At which biaxial strain in the (0001) plane does the density of PtWS4 (P-6m2) come to 7.96 g/cm³, within 0.02 g/cm³? This was answered with PBE+D3(BJ) calculations in GPAW. Runs were possible only at -2, -1, 0, +1 and +2 %.

At 0 %, the first run gave 7.78 g/cm³. The value so far was too low. Since stretching a crystal usually lowers its density, the next run used −1 %, which gave 7.89 g/cm³. A straight line through the two latest runs gave about −1.6 % for the target, so the next run was at −2 %, the closest available. It gave 8.00 g/cm³. Between −2 % and −1 %, adjacent among the available settings, the result passed through 7.96 g/cm³. Neither run was within the tolerance, however. The best was −2 % (8.00 g/cm³). Linear interpolation placed the target at roughly −1.6 %.